### Matching a desired Fermi velocity across crystals of space group P4/mmm that contain nitrogen

We seek, among 12 crystals of space group P4/mmm that contain nitrogen, a crystal whose Fermi velocity equals 6.02 ×10⁵ m/s to within 0.10 ×10⁵ m/s, calculating the Fermi velocity of each candidate in turn with CP2K using PBE. Before these calculations, all structures were relaxed using PBEsol.

The mean atomic mass of every candidate is already known and is listed in the following table.

| candidate | mean atomic mass (u) |
|---|---|
| Nb2CN | 53.0 |
| Hf2CN | 95.7 |
| TiCrN2 | 32.0 |
| Ti2CN | 30.4 |
| HfTaCN | 96.4 |
| HfNbCN | 74.4 |
| ZrNbCN | 52.5 |
| HfCrN2 | 64.6 |
| HfTiCN | 63.1 |
| ZrHfCN | 73.9 |
| NbVN2 | 43.0 |
| ZrTiN2 | 41.8 |

Since earlier results for crystals of space group P4/mmm that contain nitrogen show that those with a higher mean atomic mass mostly have a higher Fermi velocity, the mean atomic mass of each candidate offered a guide to where its Fermi velocity would lie.

Calculated first, HfTiCN has a Fermi velocity of 6.88 ×10⁵ m/s. Too high a result leads next to ZrNbCN, whose mean atomic mass of 52.5 u is lower, and the calculation gives 7.99 ×10⁵ m/s. With ZrNbCN the search moves away from the target, which indicates that the mean atomic mass alone does not decide the outcome. Because the last value is too high, Ti2CN is chosen next for its lower mean atomic mass of 30.4 u, yielding 6.08 ×10⁵ m/s. As this result meets the target within the tolerance, this crystal is the one being looked for, and the search was complete after three runs.